Goal: the pressure at which VB2 (P6/mmm) has a bulk modulus of 316.93 GPa, within 3.00 GPa. Calculations with PBEsol in Quantum ESPRESSO. Choice of setting is restricted to 0, 5, 10 and 15 GPa.

First run at 0 GPa: 299.27 GPa. Too low at the first run, which used the outermost setting. The next run therefore uses 5 GPa and gives 318.87 GPa. The target of 316.93 GPa is met within tolerance, so the search stops here.